# A crystal with a set maximum gap near the Fermi level, chosen from point defects in crystals that contain titanium

Among 11 point defects in crystals that contain titanium, the aim is to find a crystal with a maximum gap near the Fermi level of 2.84 eV, within 0.06 eV. The calculations use LDA in the unnamed plane-wave code and treat one candidate at a time. Values of the change in volume per atom for all candidates come from earlier calculations and are shown here.

<table>
<tr><th>candidate</th><th>crystal structure</th><th>defect</th><th>change in volume (%)</th></tr>
<tr><td>Hf3Ti3N4O6</td><td>Amm2</td><td>F-doped, cell of 48 atoms</td><td>0.4</td></tr>
<tr><td>ZrTiO4</td><td>I-4m2</td><td>Sc-doped, −1% biaxial strain in the (001) plane, cell of 30 atoms</td><td>1.2</td></tr>
<tr><td>SrTiO3</td><td>cubic perovskite</td><td>Sn-doped, cell of 40 atoms</td><td>1.7</td></tr>
<tr><td>ZrTi2Pb3O9</td><td>Cm</td><td>F-doped, cell of 30 atoms</td><td>0.6</td></tr>
<tr><td>Ti2NbVO8</td><td>Cm</td><td>Pb-doped, cell of 36 atoms</td><td>3.8</td></tr>
<tr><td>BaTiO3</td><td>Amm2</td><td>Pb-doped, cell of 40 atoms</td><td>-0.3</td></tr>
<tr><td>Zr2HfTiO8</td><td>I-4</td><td>In-doped, cell of 48 atoms</td><td>0.7</td></tr>
<tr><td>BaSrTiSnO6</td><td>F-43m</td><td>La-doped, cell of 40 atoms</td><td>-0.4</td></tr>
<tr><td>TiO2</td><td>P4_2/mnm</td><td>Ta-doped, cell of 24 atoms</td><td>2.0</td></tr>
<tr><td>TiTl4SnF12</td><td>P-3m1</td><td>Pb-doped, cell of 36 atoms</td><td>0.5</td></tr>
<tr><td>Ba2ZrTiO6</td><td>P4mm</td><td>Y-doped, cell of 30 atoms</td><td>-1.3</td></tr>
</table>

Since earlier results for point defects in crystals that contain titanium show that those with a larger change in volume per atom mostly have a smaller maximum gap near the Fermi level, the change in volume per atom of each candidate offered a guide to where its maximum gap near the Fermi level would lie.

1. The first result is that of Pb-doped TiTl4SnF12: 2.62 eV.
2. The result is too low. Turning to a smaller change in volume per atom, the next candidate is F-doped Hf3Ti3N4O6 (0.4 %), which gives 2.00 eV.
3. For F-doped Hf3Ti3N4O6, the value moved away from the target. The change in volume per atom is evidently not the only factor, and the search continues. With the value too low, a candidate with a smaller change in volume per atom follows. Y-doped Ba2ZrTiO6, whose change in volume per atom is -1.3 %, gives 2.82 eV.

This crystal is the one that was looked for, and the search ends after three runs.